For MoSe2 (P6_3/mmc), the biaxial strain in the (0001) plane is changed until the volume per atom comes to 19.457 Å³, within 0.050 Å³. Method: PBE+D3(BJ). Program: GPAW 26.7.0. Runs are available only at -1.5, -0.75, 0, +0.75 and +1.5 %.

Run 1 at −1.5 % gives 19.213 Å³.

Current value: too low. It is known that stretching a crystal usually gives it more volume. That points to −0.75 %, which gives 19.445 Å³.

That is close enough to 19.457 Å³. Search done after two runs.